This section determines which share of Zn replaced by Ga brings the lattice parameter a of ZnSiAs2 (R3m) to 3.9559 Å within 0.0020 Å, using r2SCAN in the unnamed code. Calculations are available only at 0, 7.69, 14.29 and 25 %.

At 25 %, the starting point, the value is 3.9910 Å. A value that is too high at the extreme setting of the range leaves only one direction open. The search continued with 14.29 % and obtained 3.9720 Å. A straight line through the previous two results crosses the target at about 5.2 %. Taking the nearest available setting, 7.69 %, yields 3.9643 Å. A linear estimate from the last two runs places the target near 0.5 %. The closest setting that can be used is 0 %, and it yields 3.9559 Å. This meets the target 3.9559 Å within the tolerance, and no further run is needed.